Search over strain along [001] under uniaxial stress for the target volume per atom of ScNbO4 (P2/c)

We looked for the strain along [001] under uniaxial stress at which the volume per atom of ScNbO4 (P2/c) comes to 11.46 Å³, allowing a tolerance of 0.01 Å³. Each run used PBEsol in the unnamed plane-wave code. Calculations are available only at the following settings: -2, -1, 0, +1 and +2 %.

The first run, at -2 %, gives 11.42 Å³. The value so far is too low. Since stretching a crystal usually gives it more volume, the next setting to try is -1 %, which gives 11.46 Å³. That is close enough to the target of 11.46 Å³, and the search ends.